# Search over biaxial strain in the (010) plane for a target minimum direct gap of MgSiO3 (C2/c)

The target was a minimum direct gap of 6.531 eV, within 0.005 eV, for MgSiO3 (C2/c), to be reached by choosing the biaxial strain in the (010) plane. The calculations were done with HSE06@PBE in GPAW. The structures used here had first been relaxed with PBE. The settings open to the runs were limited to -1, -0.5, 0, +0.5 and +1 %.

The search began at 0 %, which gave 6.555 eV. Since the result was too high and a single run did not show the direction, +0.5 % was tried next. The value there was 6.529 eV. That value was close enough to 6.531 eV, and the search stopped there, having taken two runs.